### Share of Te replaced by Se required for a chosen formation energy in Mg5HgTe5S (Cm)

We looked for the share of Te replaced by Se that brings the formation energy of Mg5HgTe5S (Cm) to -1.00 eV/atom (tolerance 0.01 eV/atom), calculating with MACE-MPA-0 in MACE 0.3.16. We can carry out calculations at 0, 40, 60, 80 and 100 %, and at no other settings.

The first run, at 0 %, gives -0.84 eV/atom. Starting from an extreme setting gave a value above the target. That leaves only the settings on one side, and 60 % comes next, at -0.98 eV/atom.

Since the last step did not go far enough, we went on to 80 %. It gives -1.03 eV/atom. No available setting hits -1.00 eV/atom closely enough. It sits between the values for the neighbouring settings 60 % and 80 %, with 60 % the closer at -0.98 eV/atom. A linear estimate between the two reaches the target at about 68 %.